**The pressure that gives Ni5AuSn6 (R-3) a chosen density**

This entry records a search for the pressure at which Ni5AuSn6 (R-3) attains a density of 9.76 g/cm³ to within 0.05 g/cm³, using HSE06 in the unnamed code. For this question the available runs cover 0, 4, 8 and 12 GPa only.

The first run, at 4 GPa, gives 9.66 g/cm³. Given that pressure raises the density, a result that is too low calls for a move toward 12 GPa. The run there gives 10.16 g/cm³.

With the target bracketed by the runs at 4 GPa and 12 GPa, a setting in between, 8 GPa, is chosen, and it yields 9.92 g/cm³. Between the neighbouring settings 4 GPa and 8 GPa the result passes the target of 9.76 g/cm³, but neither of them lands within the tolerance. The best available is 4 GPa, which gives 9.66 g/cm³, and a straight line drawn between the two results meets the target at about 5.5 GPa.